The aim is to find, among 12 crystals of space group Pm, a crystal whose mean nearest-neighbour distance is 2.50 Å to within 0.03 Å. Candidates are calculated one after another using MACE-MPA-0 in MACE 0.3.16. Each candidate is listed below together with its known mean atomic mass.

| candidate | mean atomic mass (u) |
|---|---|
| Zr3Nb2Cr3N8 | 45.5 |
| MgHg3Se4 | 117.7 |
| Co3IrSi4 | 60.2 |
| Si5GeSn2 | 56.3 |
| Ni2Pd4Ge2Sn | 89.7 |
| Mg2Sn2SeS3 | 57.6 |
| VCrB7C | 19.1 |
| KLiTe2H2 | 50.5 |
| Ga2B2Sb3As | 75.2 |
| NbVCN | 42.5 |
| Fe3CoB4 | 33.7 |
| Zr4PtSi3 | 80.5 |

In earlier results for crystals of space group Pm, the mean atomic mass and the mean nearest-neighbour distance mostly rise together, so that a higher mean atomic mass tends to accompany a larger mean nearest-neighbour distance. This informs the choice of candidate. The first result, for KLiTe2H2, is 2.04 Å. The result is too low, so a crystal with a higher mean atomic mass is taken next: Ni2Pd4Ge2Sn, with a mean atomic mass of 89.7 u. It gives 2.49 Å. This crystal therefore meets the requirement, and the search concludes after two runs.